At which biaxial strain in the (001) plane does the Fermi velocity of RbMnTe2 (I-4m2) come to 3.939 ×10⁵ m/s, within 0.006 ×10⁵ m/s? I answered this with calculations using PBE in GPAW 26.7.0. The structures used here are those obtained from an earlier relaxation with PBEsol. Only -1.5, 0, +1.5 and +3 % can be used as settings.

At +3 %, the first calculation yields 3.740 ×10⁵ m/s. The value from the first run, taken at an end of the range, was too low. The settings left to try all lie on the same side of it. Of these, +1.5 % is next, with a result of 3.773 ×10⁵ m/s.

The last step went in the right direction but not far enough, so I continued to −1.5 %. It gives 3.938 ×10⁵ m/s. That is close enough to the target of 3.939 ×10⁵ m/s, and no further runs were needed.

The table below lists all runs described above, in the order in which I carried them out.

| strain (%) | mean Fermi velocity (×10⁵ m/s) |
|---|---|
| 3 | 3.740 |
| 1.5 | 3.773 |
| −1.5 | 3.938 |